Which of 10 crystals that contain tantalum has a mean nearest-neighbour distance of 2.62 Å, within 0.03 Å? We answer this by calculating candidates one by one with PBE in the unnamed code. We already know the mean atomic mass of every candidate, as the table below shows.

| candidate | mean atomic mass (u) |
|---|---|
| Ta2NbGe6 (C222) | 99.0 |
| TaPbS2 (P6_3/mmc) | 113.1 |
| Ta3Mo (Fm-3m) | 159.7 |
| TaNbP2 (P3m1) | 84.0 |
| TaVO5 (C2/m) | 44.6 |
| ScTaMnCo (P4mm) | 84.9 |
| Ta2Nb3N5 (P-6m2) | 71.1 |
| Ba2ScTaO6 (P4/mmm) | 59.7 |
| TaNb3W4Mo4 (Cm) | 131.6 |
| TaNbO5 (P2_1/m) | 50.6 |

In earlier results for crystals that contain tantalum, the mean atomic mass and the mean nearest-neighbour distance mostly rise together, those with a higher mean atomic mass having a larger mean nearest-neighbour distance. We follow this trend in choosing. The first candidate is TaNbP2, and its mean nearest-neighbour distance comes out as 2.42 Å. Since the result is too low, we move to TaPbS2, whose mean atomic mass of 113.1 u is higher. Its result is 2.61 Å. That settles the search: this crystal is the one that was looked for.